Which of 10 crystals that contain sulfur has a density of 6.07 g/cm³, within 0.10 g/cm³? To answer this, we run r2SCAN calculations in the unnamed code, one candidate at a time.

For every candidate, the mean atomic mass is already known. The table shows these values.

```
candidate           mean atomic mass (u)
HfSiS4 (I4_1/amd)                   55.8
Sr6CSN2 (P4/mmm)                    59.8
Ca2AlAgS4 (I-42m)                   42.9
Mg2Cd2TeS3 (P3m1)                   62.2
LiSbS3 (R3c)                        45.0
MgZnSiS4 (Imma)                     35.1
InTlS2 (I4/mcm)                     95.8
SrCu2S2 (I4/mmm)                    55.8
Sn3PbSeS3 (P4/mmm)                  92.3
Sn3Se2S (Immm)                      91.0
```

Among crystals that contain sulfur, a higher mean atomic mass mostly goes with a higher density, according to earlier results. This guides which candidate I pick next. We begin the search with Mg2Cd2TeS3. Its density comes out as 3.92 g/cm³. Since the last value is too low, the next candidate is InTlS2, with a higher mean atomic mass of 95.8 u. We obtain 6.09 g/cm³. The result falls within the tolerance, so this is the crystal the search is after.